Which of 13 crystals of space group I4mm has a volume per atom of 14.5 Å³, within 0.2 Å³? To answer this, the volume per atom is calculated for one candidate at a time with MACE-MPA-0 in MACE 0.3.16. Listed below is the mean atomic mass of each candidate, known before the search.

| candidate | mean atomic mass (u) |
|---|---|
| BaHfCuO4 | 63.3 |
| BaCaRuO4 | 48.9 |
| HfSnPb3O7 | 85.9 |
| Sr2CaTi2O7 | 35.3 |
| HfTiCrN3 | 53.4 |
| TiAl2Co2 | 43.9 |
| CeCo2SiGe | 71.7 |
| In4Tl4IBr4Cl3 | 114.4 |
| CaLaGaO4 | 44.7 |
| AlBiTeO2 | 79.1 |
| BaSn2PbO6 | 67.8 |
| SrCdOsO4 | 64.9 |
| KNa2AuO2 | 52.3 |

Previous results show a trend within crystals of space group I4mm: a higher mean atomic mass mostly goes with a larger volume per atom. The search uses this to choose.

Calculation begins with BaHfCuO4, which gives 13.8 Å³.

Since the result falls short of the target, the next candidate is SrCdOsO4, with a higher mean atomic mass of 64.9 u. Its result is 13.7 Å³.

With SrCdOsO4, the value moves away from the target despite the rule of thumb, so the mean atomic mass cannot be all that counts. The search proceeds. A higher mean atomic mass is needed after this low result, and BaSn2PbO6, at 67.8 u, is calculated next, giving 14.5 Å³.

Since its value falls within the tolerance, this crystal is the one sought.